Searching over the biaxial strain in the (001) plane for a wanted mean nearest-neighbour distance in LaPd2As2 (I4/mmm)

At which biaxial strain in the (001) plane does the mean nearest-neighbour distance of LaPd2As2 (I4/mmm) reach 2.686 Å, within 0.001 Å? Calculations with PET-OMAD-S in UPET 0.3.1 should answer this. Keep in mind that runs are restricted to -2, -1, 0, +1 and +2 %.

Run one is at 0 % and yields 2.673 Å.

So far the result is too low. We know that stretching a crystal usually moves its atoms apart. That points to +2 %, which gives 2.685 Å. Close enough to the target of 2.686 Å. The search ends after two runs.